The task is to find, among 10 crystals of space group R3m, one whose density of states near the Fermi level is 0.254 states/eV per atom to within 0.030 states/eV per atom. Each candidate is calculated separately with vdW-DF2 in SIESTA. All crystal structures had first been relaxed with PBEsol, and the calculations start from these. The following table gives the known mean atomic mass for each candidate.

| candidate | mean atomic mass (u) |
|---|---|
| TiNbSiC | 45.22 |
| NbVSiC | 45.99 |
| ZrNbSiC | 56.06 |
| KVSe2 | 62.00 |
| NbCrSiC | 46.25 |
| Nb2Si3C5 | 33.01 |
| KVTe2 | 86.31 |
| FeCo2 | 57.90 |
| Si7C | 26.08 |
| KVS2 | 38.54 |

In crystals of space group R3m, as earlier results show, the density of states near the Fermi level is mostly higher where the mean atomic mass is higher. This points to which candidate to take.

We begin with KVS2. Its density of states near the Fermi level comes out as 1.038 states/eV per atom. This is too high, so the next candidate should have a lower mean atomic mass: Si7C, with 26.08 u. It gives 0.037 states/eV per atom. A linear estimate based on the last two results points to a mean atomic mass of about 28.78 u. We take Nb2Si3C5, whose mean atomic mass of 33.01 u is closest among those left, and get 0.234 states/eV per atom. Since this result lies within the tolerance, this crystal is the one sought.